This study searches for the pressure that brings the volume per atom of SnPbO3 (cubic perovskite) to 14.03 Å³, to within 0.04 Å³, using SevenNet-l3i5 calculations in SevenNet 0.13.0. Only the settings 0, 3, 6 and 9 GPa were available for the runs.

A first calculation at 9 GPa returns 13.25 Å³. At this point the result is too low. It is known that pressure lowers the volume per atom. This points the search toward 3 GPa, where the value is 13.76 Å³. A straight line through the last two runs reaches the target at about −0.2 GPa. The nearest available setting is 0 GPa, which gives 14.05 Å³. That value is close enough to the target of 14.03 Å³, and no further runs are needed.